# Exercise: tuning the mean nearest-neighbour distance of CoSi2 (fluorite) through the pressure

We want the pressure at which CoSi2 (fluorite) has a mean nearest-neighbour distance of 2.290 Å. A deviation of up to 0.001 Å is acceptable. The calculations use r2SCAN in GPAW. The allowed settings are 0, 1.5, 3, 4.5 and 6 GPa, and no others.

We begin at 0 GPa. The result is 2.308 Å.

The value so far is too high. We know that pressure usually brings the atoms closer together. This tells us which side to search. The next setting is 1.5 GPa, and it gives 2.303 Å.

From the last two points, a straight line predicts the target at roughly 5.4 GPa. We choose 6 GPa, which is closest. The result is 2.287 Å.

A linear estimate from the last two runs gives about 5.2 GPa. The nearest setting we can use is 4.5 GPa. There the value is 2.292 Å.

We cannot hit 2.290 Å with any available setting. The two neighbours 4.5 GPa and 6 GPa bracket it, but both fall outside the tolerance. The closer one is 4.5 GPa, which gives 2.292 Å. By linear interpolation, the target corresponds to about 5.1 GPa.

All runs from this exercise are collected in the following table. The order is the order of calculation.

| pressure (GPa) | mean nearest-neighbour distance (Å) |
|---|---|
| 0 | 2.308 |
| 1.5 | 2.303 |
| 6 | 2.287 |
| 4.5 | 2.292 |